# Determination of the share of S replaced by As that gave KYS2 (R-3m) the wanted distance to the site's neighbours

The task was to find the share of S replaced by As at which the distance to the site's neighbours of KYS2 (R-3m) reached 2.8972 Å, within 0.0080 Å. This was determined with r2SCAN calculations in VASP. The calculations could be set up at 0, 7.14, 12.5 and 25 % and at no other settings.

The search started at 25 %, which gave 2.9777 Å.
The initial setting was at one end of the range, and the result was too high. All remaining candidates lay on one side of it. The next run used 7.14 % and gave 2.8803 Å.
A straight-line estimate through the last two results gave roughly 10.2 %. Rounded to the nearest available setting, 12.5 %, this yielded 2.8997 Å.
This satisfied the target value, 2.8972 Å, within the tolerance. The search was stopped after three runs.

A complete log of the runs, in order of execution, follows.

```
share replaced (%)  mean distance to neighbours (Å)
25                                           2.9777
7.14                                         2.8803
12.5                                         2.8997
```